Search over biaxial strain in the (0001) plane for a target volume per atom in HgCdSe2 (P3m1)

To find the biaxial strain in the (0001) plane at which the volume per atom of HgCdSe2 (P3m1) comes to 29.140 Å³ within 0.030 Å³, we ran r2SCAN calculations in GPAW 26.7.0. Only the settings -1, -0.5, 0, +0.5 and +1 % were available for the runs.

At +0.5 %, the first calculation gave 29.448 Å³.

Because stretching a crystal usually gives it more volume and the last result was too high, the next setting followed directly: -0.5 %. Its run gave 29.128 Å³.

It lay within the tolerance, and the search stopped there.

An interpolation between the runs gave about -0.462 % as the setting for exactly 29.140 Å³.